### The maximum zone-centre phonon frequency without LO shift of ZnO (zinc blende) as a function of biaxial strain in the (111) plane: locating a target value

At what biaxial strain in the (111) plane does the maximum zone-centre phonon frequency without LO shift of ZnO (zinc blende) reach 653.55 cm⁻¹, to within 2.00 cm⁻¹? We answer this with Tersoff calculations in LAMMPS 22 Jul 2025. Calculations are available only at -2, -1, 0, +1 and +2 %, so the answer has to be one of these settings.

The first run, at 0 %, gives 660.63 cm⁻¹. We are above the target, but one result is not enough to fix the direction. A run at -1 % gives 672.85 cm⁻¹. Fitting a straight line to the last two runs puts the target at about +0.6 %. We take +1 %, as close as we can get, and find 653.92 cm⁻¹. We have thus reached 653.55 cm⁻¹ within the tolerance, and the search finishes here.